Among 14 crystals with the rock-salt structure that contain tellurium, the aim was to find one with a density of 4.78 g/cm³, within 0.20 g/cm³. Each candidate was calculated separately with PBEsol in GPAW 26.7.0.

The following table lists the candidates with their mean atomic mass, which did not need to be calculated.

```
candidate  mean atomic mass (u)
MnTe                       91.3
LaTe                      133.3
AlTe                       77.3
CaTe                       83.8
SbTe                      124.7
BiTe                      168.3
BaTe                      132.5
PtTe                      161.3
FeTe                       91.7
RhTe                      115.3
PbTe                      167.4
CuTe                       95.6
MgTe                       76.0
GaTe                       98.7
```

Earlier results for crystals with the rock-salt structure that contain tellurium showed that those with a higher mean atomic mass mostly had a higher density, and this was used to guide the choice of candidates. The first calculation was for BaTe, and the result was 5.23 g/cm³. Because the result was too high, the search turned to a lower mean atomic mass. SbTe, with a mean atomic mass of 124.7 u, gave 6.89 g/cm³. Contrary to the rule of thumb, the result for SbTe was further from the target. So the mean atomic mass was not all that counted, and I carried on with the search. Because the result was too high, the search turned to a lower mean atomic mass. FeTe, with a mean atomic mass of 91.7 u, gave 8.03 g/cm³. For FeTe, the result went the wrong way, against the rule of thumb. The mean atomic mass was therefore not the whole story, and the search continued. Because the result was too high, the search turned to a lower mean atomic mass. AlTe, with a mean atomic mass of 77.3 u, gave 5.30 g/cm³. To bring the value down, a candidate with a lower mean atomic mass was needed. The choice was MgTe, at 76.0 u, and its result was 4.91 g/cm³. This crystal was therefore the one sought, found after five runs.